This search uses PBE+D3(BJ) in GPAW 26.7.0 to find the pressure at which Ga2SeS (R3m) reaches a change in volume per atom of -5.92 % within 0.60 %. Only a fixed set of settings is available for the runs, namely 1.5, 3, 4.5 and 6 GPa.

We begin at 6 GPa and obtain -11.46 %. With the starting setting at one extreme and its result too low, the remaining options all lay in one direction. Following that direction, 3 GPa was run next and gave -7.06 %. We are closer but not there yet. Continuing in the same direction to 1.5 GPa, we find -4.11 %. No available setting gives a result within the tolerance. The neighbouring settings 1.5 GPa and 3 GPa bracket the target of -5.92 %, yet both miss it. Of the two, 3 GPa comes closest, at -7.06 %. Interpolating linearly between them, we would expect the target near 2.4 GPa.

For reference, all of these runs are collected in the following table, in the order they were carried out.

```
pressure (GPa)  change in volume (%)
6                             -11.46
3                              -7.06
1.5                            -4.11
```